Finding the pressure at which Cu4AgAs3S4 (Pm) reaches a target volume per atom

This part of the report searches for the pressure that gives Cu4AgAs3S4 (Pm) a volume per atom of 20.2 Å³, within 0.1 Å³, based on calculations with PBE in GPAW 26.7.0. Only the settings 0, 2, 4 and 8 GPa were available for the runs.

I started with a run at 8 GPa, which gives 17.6 Å³. Physics gives a clear hint here: pressure lowers the volume per atom. With the value too low, the next setting to try was 4 GPa, and it produced 18.6 Å³.

From a linear estimate based on the last two runs, the target should be reached at about -2.4 GPa. Running at the nearest available setting, 0 GPa, gives 20.2 Å³. Finally, 0 GPa gives 20.2 Å³, meeting the target of 20.2 Å³ after three runs.

All the runs discussed so far are summarised below in the sequence in which they were performed.

```
pressure (GPa)  volume per atom (Å³)
8                               17.6
4                               18.6
0                               20.2
```